Here we search 9 crystals of the Cu3Au type for one with a longitudinal speed of sound of 4.738 km/s, with a tolerance of 0.090 km/s. Each step is a PET-MAD-S 1.6 calculation in UPET for a single candidate. The table below lists the volume per atom of each candidate, taken from earlier calculations.

<table>
<tr><th>candidate</th><th>volume per atom (Å³)</th></tr>
<tr><td>TaRu3</td><td>14.57</td></tr>
<tr><td>Al3Ir</td><td>14.21</td></tr>
<tr><td>SrBi3</td><td>32.15</td></tr>
<tr><td>CuIr3</td><td>13.80</td></tr>
<tr><td>Cd3Pd</td><td>18.64</td></tr>
<tr><td>Al3Cu</td><td>14.51</td></tr>
<tr><td>YPt3</td><td>17.31</td></tr>
<tr><td>NaSn3</td><td>26.08</td></tr>
<tr><td>Cu3Rh</td><td>12.16</td></tr>
</table>

For crystals of the Cu3Au type, earlier results suggest that a larger volume per atom usually goes with a lower longitudinal speed of sound. This helps us decide which candidate to try.

We start with CuIr3. The calculation gives 4.622 km/s.

Since the value falls short, we look for a smaller volume per atom. Cu3Rh has 12.16 Å³, and its result is 4.734 km/s.

This lies within the tolerance, so the search ends with this crystal.